**Choosing the share of N replaced by As for a set mean nearest-neighbour distance in InN (wurtzite)**

This search looks for the share of N replaced by As that gives InN (wurtzite) a mean nearest-neighbour distance of 2.4456 Å ± 0.0200 Å. The runs are made with r2SCAN in the unnamed plane-wave code. Runs are possible only at 0, 33.3, 66.7, 83.3 and 100 %.

The first run, at 33.3 %, gives 2.2532 Å. The result lies below the target. The direction is not yet known from a single run. A second run at 83.3 % gives 2.4415 Å. This matches the target of 2.4456 Å within the tolerance. The search stops here.